Looking through crystals that contain nitrogen for the target minimum direct gap

We go through 12 crystals that contain nitrogen one at a time, computing the minimum direct gap with r2SCAN in GPAW 26.7.0, until one lands within 0.1 eV of 1.6 eV. The structures come from an earlier relaxation with PBEsol, a different method from the one used here.

The mean atomic mass is already known for every candidate:

```
candidate   structure  mean atomic mass (u)
ScAlN2           P3m1                 24.99
ScAlGa2N4       P-4m2                 33.43
YScInN3          I4mm                 48.45
Sc5InN6          P2/m                 35.30
Si3Ge3N8           R3                 29.59
LuCuIN           P3m1                 94.86
ScAlInN3         P3m1                 38.13
Al2InN3         I-4m2                 35.13
ScIn2N3          P3m1                 52.77
ScGa3In2N6       P31m                 47.32
ZnSiN2           P3m1                 30.37
BNO4              I-4                 14.80
```

Among crystals that contain nitrogen, a higher mean atomic mass mostly goes with a smaller minimum direct gap, according to earlier results. The search uses this to pick candidates.

The calculation for BNO4, our first pick, gives 7.3 eV. Too high. We pick LuCuIN with a higher mean atomic mass of 94.86 u and obtain 1.6 eV. That settles it. This crystal is the one sought, found after two runs.